**Crystals that contain oxygen: a search by maximum zone-centre phonon frequency without LO shift**

Which of 12 crystals that contain oxygen has a maximum zone-centre phonon frequency without LO shift of 642.2 cm⁻¹, within 20.0 cm⁻¹? I calculate the maximum zone-centre phonon frequency without LO shift with HSE06 in the unnamed code, one candidate at a time.

The table below lists the volume per atom of each candidate, taken from earlier calculations.

| candidate | structure | volume per atom (Å³) |
|---|---|---|
| Sr2ScBiO6 | R-3 | 13.7 |
| TiZn2GeO6 | R3 | 9.8 |
| BeO | P4_2/mnm | 7.1 |
| NiAuO2 | R-3m | 11.5 |
| SiO2 | Pa-3 | 7.2 |
| GeO2 | Pbcn | 9.1 |
| GaCuO2 | R-3m | 11.0 |
| Bi2SeO2 | I4/mmm | 18.4 |
| ScTaO4 | Cmc2_1 | 12.7 |
| La2TaN3O | Immm | 14.7 |
| MgSnO3 | R-3 | 11.2 |
| La3YO | Pm-3m | 28.1 |

Among crystals that contain oxygen, earlier results show that a larger volume per atom mostly comes with a lower maximum zone-centre phonon frequency without LO shift. So I use the volume per atom to decide which candidate to try.

I begin the search with NiAuO2 and obtain 609.3 cm⁻¹. I need a higher value, so I go to a crystal with a smaller volume per atom. For GaCuO2, with 11.0 Å³, I get 729.6 cm⁻¹. Too high. The next candidate should have a larger volume per atom, so I pick MgSnO3 (11.2 Å³), which gives 650.8 cm⁻¹. It matches the target of 642.2 cm⁻¹ within the tolerance, so this is the crystal I was looking for.